**Solution: tuning the density of FeO (rock salt) through the pressure**

Question: for which pressure is the density of FeO (rock salt) equal to 6.53 g/cm³, within 0.02 g/cm³? I settle it with calculations at the PBEsol level in the unnamed plane-wave code. Only the following settings can be computed: -2, -1, 0, 0.3, 0.7, 1.5, 3, 5, 7.5 and 10 GPa.

The first run, at 0 GPa, gives 6.23 g/cm³. 3 GPa is the next setting I try, because the value is too low and pressure raises the density. It yields 6.32 g/cm³. I draw a straight line through the last two results. It meets the target near 10.00 GPa, so I run at 10 GPa, the closest setting, and get 6.52 g/cm³. This satisfies the tolerance, so no further run is needed.